At what biaxial strain in the (11-20) plane does the volume per atom of Ba2TeO (R-3m) come to 31.600 Å³, to within 0.020 Å³? I looked for it with PBE, run in Quantum ESPRESSO. I can only run it at -0.75, 0, +0.75 and +1.5 %.

At 0 %, the first result is 31.446 Å³. The current value is too low. The relevant fact here is that stretching a crystal usually gives it more volume. Following it, the next setting is +0.75 %. That run gives 31.588 Å³. This is close enough to 31.600 Å³. The search ends after two runs.